The goal is to find which of 11 single layers has an in-plane Young's modulus of 25.46 N/m, within 3.00 N/m. The in-plane Young's modulus is calculated with PET-OMat-S in UPET, one candidate at a time. The table below lists the mean nearest-neighbour distance of each candidate. These values come from earlier calculations.

<table>
<tr><th>candidate</th><th>mean nearest-neighbour distance (Å)</th></tr>
<tr><td>Hf3SnSe2S6</td><td>2.582</td></tr>
<tr><td>ZrS3</td><td>2.346</td></tr>
<tr><td>PbI2</td><td>3.276</td></tr>
<tr><td>AlBAs2</td><td>2.070</td></tr>
<tr><td>Hf2SeS3</td><td>2.571</td></tr>
<tr><td>SiSnCS</td><td>2.016</td></tr>
<tr><td>BiSbTe2Se</td><td>3.004</td></tr>
<tr><td>MoSe2</td><td>2.542</td></tr>
<tr><td>HfSnSeS3</td><td>2.584</td></tr>
<tr><td>TiSe2</td><td>2.565</td></tr>
<tr><td>AlB3N4</td><td>1.501</td></tr>
</table>

Among single layers, a larger mean nearest-neighbour distance mostly goes with a lower in-plane Young's modulus. This is known from earlier results. It helps us choose the next candidate.

The first candidate is ZrS3. Its in-plane Young's modulus comes out as 79.90 N/m.

This result is too high. So the next candidate should have a larger mean nearest-neighbour distance. I chose PbI2, with a mean nearest-neighbour distance of 3.276 Å. It gives 13.15 N/m.

A linear estimate from the last two results gives a mean nearest-neighbour distance of about 3.104 Å. The closest remaining candidate is BiSbTe2Se, at 3.004 Å. Its result is 41.32 N/m.

After three runs, no matching crystal was found. The search rule and the earlier results set the expected mean nearest-neighbour distance between 3.004 Å and 3.276 Å. However, no untried candidate has a mean nearest-neighbour distance in this interval. The nearest result belongs to PbI2, with a value of 13.15 N/m.